## Screening crystals that contain bismuth for a target minimum direct gap

We are looking for a crystal with a minimum direct gap of 1.4 eV, give or take 0.1 eV, among 9 crystals that contain bismuth. Each candidate is calculated in turn with HSE06, using VASP. The geometries used here come from an earlier relaxation with PBEsol. Below, for each candidate, is its mean atomic mass, which is known beforehand.

| candidate | mean atomic mass (u) |
|---|---|
| NaBiF6 (Fm-3m) | 43.2 |
| NbBiO4 (Pnna) | 61.0 |
| K2CuBiI6 (Fm-3m) | 111.2 |
| LiBiO3 (R-3c) | 52.8 |
| Bi4PClO4 (C2/m) | 96.6 |
| NaZr2BiO6 (P4/mmm) | 51.0 |
| Sr2ScBiO6 (P4/mmm) | 52.5 |
| CuBiPCl (Pmn2_1) | 84.7 |
| In3BiO6 (R3) | 64.9 |

Earlier results for crystals that contain bismuth show that those with a higher mean atomic mass mostly have a smaller minimum direct gap, which guides the choice here.

1. The calculation for NaZr2BiO6, the first candidate, gives 3.8 eV.
2. Too high. Moving to a higher mean atomic mass, we try Bi4PClO4 (96.6 u), which gives 0.9 eV.
3. A straight line through the last two results puts the target at a mean atomic mass of about 88.7 u. Of those left, CuBiPCl (84.7 u) is nearest, and it gives 1.3 eV.

That matches the target of 1.4 eV. Search closed after three runs.